Here we search for the strain along [0001] under uniaxial stress that gives NaCoO2 (R-3m) a volume per atom of 9.20 Å³, within 0.01 Å³, using PET-MAD-S 1.6 in UPET 0.3.1. Only the settings -4.5, -3, -1.5 and 0 % are available for runs.

Start with 0 %: the result is 9.28 Å³. So far the result is too high. We know that stretching a crystal usually gives it more volume, so we move to -1.5 % and get 9.19 Å³. That is close enough to the target of 9.20 Å³, and we are done after two runs. Between the runs, exactly 9.20 Å³ would lie at about -1.33 %, by interpolation.